The aim is to find which of 9 crystals of space group I-4m2 has a formation energy of -2.338 eV/atom, within 0.090 eV/atom. The formation energy is calculated for one candidate at a time, with r2SCAN in GPAW.

The candidates are listed below together with their volume per atom. Each value is taken from earlier calculations.

| candidate | volume per atom (Å³) |
|---|---|
| TaWO4 | 11.24 |
| SiSn | 21.53 |
| Al3As2P | 22.12 |
| NbWO4 | 11.18 |
| GeBi2Se4 | 27.59 |
| In3As2P | 27.49 |
| Ga3As2P | 22.08 |
| GeSb2S4 | 22.95 |
| GaInSbAs | 28.61 |

The choice of candidates rests on earlier results for crystals of space group I-4m2. In these, the formation energy is mostly higher where the volume per atom is larger.

The first candidate is GeSb2S4. Its formation energy comes out as -0.163 eV/atom. The result is above the target. The next candidate, NbWO4, has a smaller volume per atom of 11.18 Å³ and gives -2.332 eV/atom. This value is within the tolerance. The search thus ends after two runs with this crystal.